## Finding the biaxial strain in the (0001) plane at which Mo2Te3Se (P3m1) reaches a target minimum direct gap

The task is to tune the biaxial strain in the (0001) plane for Mo2Te3Se (P3m1) until its minimum direct gap is 0.742 eV, give or take 0.009 eV. Each run is a rev-vdW-DF2 calculation in VASP. The available settings are -1, -0.5, 0, +0.5 and +1 %. No other values can be run.

The first run is at 0 %. It gives 0.820 eV.
This is too high. One run does not show which way to go. So a second run is made at +1 %. It gives 0.739 eV.
This meets the target of 0.742 eV. The search took two runs.
For exactly 0.742 eV, interpolation gives a setting of about +0.963 %.